# Required pressure for a target static permittivity in Sc2AlInN4 (Cm)

This memo tracks a search on Sc2AlInN4 (Cm). The pressure is varied until the static permittivity is 36.52 within 0.60. All runs use PBE in the unnamed plane-wave code. The run grid is fixed at 0, 2.5, 5 and 10 GPa. Points between these settings cannot be run.

First run, at 0 GPa: 48.02. Too high on the first run, which used an end setting. The remaining settings all lie on one side. Next: 2.5 GPa. Result: 44.16. The step was too small. Going further, to 10 GPa, gives 36.70. The result is close enough to 36.52. The search ends here, after three runs.

Run log, in chronological order:

| pressure (GPa) | static relative permittivity |
|---|---|
| 0 | 48.02 |
| 2.5 | 44.16 |
| 10 | 36.70 |